# Target lattice parameter c for AlBN2 (P3m1): search over the pressure

The question is at which pressure the lattice parameter c of AlBN2 (P3m1) reaches 4.6034 Å, within 0.0020 Å. It is answered by LDA calculations in VASP. The runs are restricted to 0, 2, 4 and 8 GPa.

The first run is made at 0 GPa, and 4.6382 Å is obtained. It is known that pressure usually shortens the lattice parameters. With the current value too high, the search was therefore moved to 2 GPa, which gave 4.6292 Å. Linear estimation from the last two runs points to about 7.7 GPa, so 8 GPa is used as the nearest setting. This yields 4.6036 Å. Since the tolerance is satisfied, the search stops at this point, after three runs.